A search among crystals of three elements for a chosen minimum direct gap

Of 13 crystals of three elements, the aim was to identify one with a minimum direct gap of 4.6 eV, to within 0.1 eV. The minimum direct gap was obtained with HSEsol in the unnamed code, candidate by candidate. The structures used here had previously been relaxed with rVV10. The following table lists the known mean atomic mass of each candidate.

| candidate | structure | mean atomic mass (u) |
|---|---|---|
| Pt3Se2S4 | P-3m1 | 96.82 |
| W2TeSe3 | C2/m | 122.03 |
| CdSnO2 | P4/nmm | 65.78 |
| Cr3WO12 | Pm | 33.24 |
| Hf2SeS3 | P3m1 | 88.69 |
| AlB2As3 | Amm2 | 45.56 |
| GePbSe2 | P4mm | 109.44 |
| Sc2Ge2O5 | P-3m1 | 35.02 |
| MgGeO2 | P4/nmm | 32.23 |
| WMo3S8 | P-6m2 | 60.68 |
| Ge2Sb2Te5 | P-3m1 | 114.09 |
| AlB5N6 | P-6m2 | 13.76 |
| Lu2Ge2O5 | P-3m1 | 63.91 |

Among crystals of three elements, earlier results had shown that a higher mean atomic mass was mostly accompanied by a smaller minimum direct gap. I used this to choose the next candidate.

For the first candidate, CdSnO2, the calculation gave a minimum direct gap of 1.9 eV. The value fell short of the target, and MgGeO2, whose mean atomic mass of 32.23 u was lower, was calculated next. It gave 3.0 eV. As the result lay below the target, AlB5N6 was taken next for its lower mean atomic mass of 13.76 u, and it gave 4.6 eV. This crystal met the target within the tolerance, which concluded the search after three runs.